**Locating a required effective hole mass among crystals of two elements**

The question is which of 11 crystals of two elements has an effective hole mass of 0.345 mₑ, within 0.070 mₑ. The effective hole mass is calculated for one candidate at a time with r2SCAN+D3(BJ) in the unnamed code. The band gap of each candidate is known from earlier calculations and is listed below.

<table>
<tr><th>candidate</th><th>band gap (eV)</th></tr>
<tr><td>AuBr (P4_2/ncm)</td><td>1.9</td></tr>
<tr><td>Se2C (Pnma)</td><td>2.3</td></tr>
<tr><td>TeSe5 (C2)</td><td>0.9</td></tr>
<tr><td>Sb2Te3 (R-3m)</td><td>0.3</td></tr>
<tr><td>C5F4 (P2_1/c)</td><td>3.3</td></tr>
<tr><td>InSe (P6_3/mmc)</td><td>0.9</td></tr>
<tr><td>WS2 (P6_3/mmc)</td><td>1.1</td></tr>
<tr><td>InTe (P6_3/mmc)</td><td>0.7</td></tr>
<tr><td>WSe2 (P6_3/mmc)</td><td>1.1</td></tr>
<tr><td>In2Se3 (Pnma)</td><td>1.3</td></tr>
<tr><td>NbBr5 (I4/m)</td><td>1.3</td></tr>
</table>

In earlier results for crystals of two elements, the effective hole masses and band gaps mostly rise together: a larger band gap goes with a larger effective hole mass. The search draws on this.

The first calculation concerns NbBr5. Its effective hole mass comes out at 2.016 mₑ.

Since the value exceeds the target, the next candidate should have a smaller band gap. The calculation for InTe, whose band gap is 0.7 eV, gives 0.196 mₑ.

As the value is too low, a candidate with a larger band gap is selected, namely TeSe5, with 0.9 eV. Its result is 0.327 mₑ.

With this result inside the tolerance, the search identifies this crystal as the one sought.